Problem: at which biaxial strain in its plane does the mean nearest-neighbour distance of BN (single layer) reach 1.457 Å, within 0.002 Å? Calculations with PBEsol in VASP answer this. Admissible settings: 0, +0.8, +1.6 and +2.4 %. No intermediate values can be computed.

At +2.4 %, the first run yields 1.481 Å. The last result is too high, and stretching a crystal usually moves its atoms apart. Accordingly, +1.6 % is tried next. It yields 1.469 Å. A straight line through the last two runs reaches the target at about +0.80 %. The nearest available setting is +0.8 %, which gives 1.458 Å. The deviation from the target 1.457 Å is within the tolerance. The search ends here.